Which of 9 crystals of four elements has an elastic constant C33 of 356 GPa, to within 10 GPa? To answer this, the elastic constant C33 is calculated for one candidate at a time, with SOGGA in VASP. Previous calculations provide the formation energy of each candidate, and the table below gathers them together.

```json
[
  {"candidate": "MgZn2SeS2", "structure": "I-4m2", "formation energy (eV/atom)": -0.8964},
  {"candidate": "YSc2InN4", "structure": "P4/mmm", "formation energy (eV/atom)": -1.3741},
  {"candidate": "Mg2GaAgSe4", "structure": "I-42m", "formation energy (eV/atom)": -0.7518},
  {"candidate": "In4SeC2S", "structure": "I-4", "formation energy (eV/atom)": 0.2143},
  {"candidate": "Zn2BeSeS2", "structure": "I-4m2", "formation energy (eV/atom)": -0.7632},
  {"candidate": "Hf2SiGeO8", "structure": "I-4m2", "formation energy (eV/atom)": -2.9666},
  {"candidate": "Al4SeC2S", "structure": "I-4", "formation energy (eV/atom)": -0.4095},
  {"candidate": "Mg2AlCuSe4", "structure": "I-42m", "formation energy (eV/atom)": -0.8233},
  {"candidate": "Zr2SiGeO8", "structure": "I-4m2", "formation energy (eV/atom)": -2.9093}
]
```

Within crystals of four elements, earlier calculations suggest that a higher formation energy usually comes with a lower elastic constant C33. That tendency guides which candidate is tried next. We start with Zr2SiGeO8. Its elastic constant C33 is 450 GPa. That is too high, so the next candidate is a crystal with a higher formation energy: YSc2InN4, whose formation energy is -1.3741 eV/atom. It gives 357 GPa. The result fits the target, so this is the crystal in question. In all, two runs were made.